Which of 10 crystals that contain silicon comes to a minimum direct gap of 2.69 eV, within 0.10 eV? Calculations with SCAN in VASP, made one candidate at a time, answer this. The crystal structures were relaxed beforehand with a different method, PBEsol. The following table gives the known mean atomic mass for every candidate.

| candidate | structure | mean atomic mass (u) |
|---|---|---|
| Si2PbN4 | P2_1/m | 46 |
| SnSiO4 | P2_1/c | 35 |
| SiO2 | P6_222 | 20 |
| Si2Ge3SnN8 | Imm2 | 36 |
| Si3Ge4Sn | P-4m2 | 62 |
| Hf5SiN8 | F-43m | 74 |
| Zr2Si3C5 | R3m | 33 |
| SnSiO4 | F-43m | 35 |
| Si3Ge2 | R-3m | 46 |
| NaInSi2O6 | C2/c | 29 |

For crystals that contain silicon, earlier results indicate that the minimum direct gap is mostly smaller where the mean atomic mass is higher. I chose the candidates accordingly. A first calculation for SiO2 gave 6.31 eV. As the result was above the target, the next candidate needed a higher mean atomic mass. Si2PbN4, with 46 u, gave 1.24 eV. A straight line through the last two results put the target at a mean atomic mass of about 39 u. Of the remaining candidates, Si2Ge3SnN8 came nearest (36 u) and gave 2.58 eV. As the result was below the target, the next candidate needed a lower mean atomic mass. SnSiO4 (P2_1/c), with 35 u, gave 2.73 eV. With this result inside the tolerance, this crystal is the one sought, found after four runs.